Goal: find among 14 films that contain arsenic one with a work function of 4.49 eV within 0.05 eV. Candidates are calculated one after another using PBE in Quantum ESPRESSO.

Table of mean nearest-neighbour distances, one per candidate, from earlier calculations:

\begin{tabular}{lrrr}
\hline
candidate & crystal structure & film & mean nearest-neighbour distance (Å) \\
\hline
BaAgRhAs2(100) & I-4m2 & 6.7 Å & 2.6597 \\
MnCoAs2(100) & Pmn2\_1 & 3.4 Å & 2.3649 \\
Nb3Mn3As4P2(10-10) & – & 9 Å, P at the surface & 2.4819 \\
BaCuRuAs2(100) & I-4m2 & 4.1 Å & 2.5193 \\
CoAs(001) & Pnma & 5.9 Å & 2.3254 \\
Rh3Ge2As(100) & – & 9 Å, As at the surface & 2.4513 \\
LiFeAs(100) & P4/nmm & 3.8 Å & 2.4299 \\
BaCoNiAs2(100) & I-4m2 & 4.0 Å & 2.4588 \\
La2Au2SnAs(11-20) & P-6m2 & 9.4 Å & 2.8250 \\
AlBAs2(11-20) & R3m & 5.6 Å & 2.1676 \\
RbRuMoAs2(100) & I-4m2 & 7.8 Å & 2.7144 \\
YAs(001) & rock salt & 14.6 Å & 2.8760 \\
W3Si4As2(001) & – & 12 Å, As at the surface & 2.6338 \\
NbAs2(010) & C2/m & 6.8 Å & 2.5739 \\
\hline
\end{tabular}

Among films that contain arsenic, a larger mean nearest-neighbour distance mostly goes with a smaller work function. This is known from earlier results. The search uses it to pick candidates.

Nb3Mn3As4P2(10-10) is calculated first. It gives 4.71 eV. The value is too high, so the search moves to a larger mean nearest-neighbour distance. NbAs2(010) has 2.5739 Å, and its result is 4.48 eV. This crystal fits. The search is complete after two runs.